There are 9 crystals of space group P2/m that contain molybdenum to choose from. We look for one with a Fermi velocity of 5.8 ×10⁵ m/s, within 0.2 ×10⁵ m/s. The Fermi velocity is calculated with PBE in SIESTA, one candidate at a time. The following table gives the known mean atomic mass of every candidate.

| candidate | mean atomic mass (u) |
|---|---|
| TaNbMo2 | 116.4 |
| NbW2Mo | 139.1 |
| NiPtMo2 | 111.4 |
| Ti2FeMo | 61.9 |
| HfCrMo2 | 105.6 |
| ScCrMo2 | 72.2 |
| ZrCrMo2 | 83.8 |
| TiTaMo2 | 105.2 |
| TaWMo2 | 139.2 |

Earlier data on crystals of space group P2/m that contain molybdenum help here. In these, the Fermi velocity is mostly higher where the mean atomic mass is higher. This tells us which candidate to try.

ZrCrMo2 is calculated first. Its Fermi velocity is 4.5 ×10⁵ m/s. The last result is too low. We therefore try TiTaMo2, whose mean atomic mass of 105.2 u is higher. This gives 3.9 ×10⁵ m/s. With TiTaMo2, the result moved in the wrong direction. The rule of thumb failed here. Other factors besides the mean atomic mass must matter. The search goes on. We are below the target. Next is NbW2Mo, with a higher mean atomic mass of 139.1 u. Its result is 7.5 ×10⁵ m/s. The last two results give a linear estimate. The target should lie at a mean atomic mass of about 123.1 u. Among those left, TaNbMo2 is closest at 116.4 u. It yields 5.9 ×10⁵ m/s. The value agrees with 5.8 ×10⁵ m/s within the tolerance. So this crystal is the one we wanted.